The task is to tune the biaxial strain in the (001) plane for Ba2PdO3 (Immm) until its mean nearest-neighbour distance is 2.2623 Å, give or take 0.0010 Å. Each run is an r2SCAN calculation in VASP. The setting is limited to a fixed set. It can take -1.5, 0, +1.5 and +3 %, and nothing in between.

The first run is at 0 %. It gives 2.2576 Å.

Too low. With one point the direction is unclear. A second run at +1.5 % gives 2.2495 Å.

The linear estimate from the last two runs is about -0.9 %. We take -1.5 %, the closest available setting. The result is 2.2618 Å.

That is close enough to 2.2623 Å. We stop here.